### Young's modulus across crystals of three elements and choice of a crystal with the wanted value

The aim is to identify, among 11 crystals of three elements, one with a Young's modulus of 190 GPa (within 6 GPa), calculating candidates one after another with optB88-vdW in CP2K 2026.2.

The volume per atom of each candidate, known from earlier calculations, is listed in the following table.

| candidate | structure | volume per atom (Å³) |
|---|---|---|
| Cd3PbSe4 | Pm-3m | 25.736 |
| HfSnSe4 | P-3m1 | 26.489 |
| Hf2SnS6 | C2/m | 22.932 |
| WMo3S8 | Imm2 | 18.486 |
| Ge3I5Br | P3m1 | 36.548 |
| HgPbTe2 | R-3m | 33.093 |
| Sc2Te2Se | R-3m | 28.066 |
| Sc2AgAu | Heusler | 19.652 |
| Al2PN | P3m1 | 15.262 |
| HfGeN2 | R-3m | 12.998 |
| MgSnO3 | cubic perovskite | 13.121 |

In earlier results for crystals of three elements, a larger volume per atom usually came with a lower Young's modulus. Candidates were selected with this in mind. The first candidate is Cd3PbSe4, with a calculated Young's modulus of 70 GPa. Since the value is below the target, the next choice is HfGeN2, whose volume per atom is smaller at 12.998 Å³. The result is 249 GPa. A linear estimate from the last two results places the target near a volume per atom of 17.197 Å³, so WMo3S8, at 18.486 Å³ the closest among those left, is calculated next. It yields 92 GPa. From a straight line through the two most recent results, the target corresponds to a volume per atom of roughly 15.060 Å³. The nearest remaining candidate, Al2PN (15.262 Å³), gives 161 GPa. A straight line through the last two results puts the target at a volume per atom of about 13.907 Å³. Of the remaining candidates, MgSnO3 comes nearest (13.121 Å³) and gives 188 GPa. Because this result lies within the tolerance, this crystal is the one sought, identified after five runs.